The target is a minimum direct gap of 1.497 eV, with a tolerance of 0.060 eV. The candidates are 11 crystals that contain indium. The minimum direct gap comes from G0W0@PBEsol calculations in VASP 6.6.1, one crystal at a time. Structures were relaxed beforehand with PBE.

Known values of mean atomic mass for the candidates:

| candidate | mean atomic mass (u) |
|---|---|
| AlGa2InP4 (Pm) | 51 |
| ScGaIn2N4 (P3m1) | 50 |
| ScInO3 (P6_3/mmc) | 42 |
| GaIn3S6 (R3) | 61 |
| AlInAsP (Pmm2) | 62 |
| Al2InBN4 (P3m1) | 29 |
| Al2GaInN4 (P3m1) | 37 |
| InCuO2 (P6_3/mmc) | 53 |
| Sc2AlInN4 (Cm) | 36 |
| YScInN3 (P3m1) | 48 |
| InAlN2 (R3m) | 42 |

For crystals that contain indium, the minimum direct gap mostly falls as the mean atomic mass rises. Earlier results show this. The choice of the next candidate follows it.

1. Starting with ScInO3 gives 3.357 eV.
2. The result is above the target. The next candidate should have a higher mean atomic mass. AlInAsP, at 62 u, gives 1.476 eV.

That is close enough to 1.497 eV. This crystal is the one looked for.